Search among 8 nitrogen-doped crystals for a maximum gap near the Fermi level of 0.97 eV within 0.09 eV, calculating one candidate at a time with r2SCAN+rVV10 in the unnamed code. The table gives the change in volume per atom of each candidate, taken from earlier calculations.

| candidate | crystal structure | defect | change in volume (%) |
|---|---|---|---|
| SiO2 | P4_2/mnm | N-doped, cell of 24 atoms | 0.9 |
| HfS2 | CdI2 type | N-doped, cell of 27 atoms | -2.7 |
| NiIClO8 | R3 | N-doped, cell of 33 atoms | 0.3 |
| Li3AsO4 | Pmn2_1 | N-doped, cell of 32 atoms | 1.0 |
| CaCO3 | R-3c | N-doped, cell of 40 atoms | 0.6 |
| BaSr2MgGe2O8 | P-3m1 | N-doped, cell of 28 atoms | 0.6 |
| Al2AsP | P3m1 | N-doped, cell of 48 atoms | -2.6 |
| ZrO2 | I4_1/amd | N-doped, cell of 30 atoms | 0.6 |

For nitrogen-doped crystals, earlier results link a larger change in volume per atom mostly to a larger maximum gap near the Fermi level, which guides the next choice. The first candidate, N-doped CaCO3, gives 3.38 eV. The result is too high, so N-doped Al2AsP follows, its change in volume per atom smaller at -2.6 %. Result 0.97 eV. Done: N-doped Al2AsP gives 0.97 eV, in two runs.